At what share of Ni replaced by Co does the density of Ni3AuSn4 (P2/m) reach 9.447 g/cm³, within 0.006 g/cm³? To be settled by PET-OMat-S calculations in UPET. We are restricted to 0, 33.3, 66.7 and 100 %. Any other setting cannot be run.

At 66.7 % the result is 9.434 g/cm³. Too low so far, and one run does not show which way to move. Second run at 0 %: 9.335 g/cm³.

Since the last step went away from the target, the next run is at 100 %, on the other side. It gives 9.463 g/cm³. The target of 9.447 g/cm³ lies between the results of the neighbouring settings 66.7 % and 100 %. Both fall outside tolerance, so the search stops here. 66.7 % is the nearer, at 9.434 g/cm³. A straight line between them meets the target at roughly 82 %.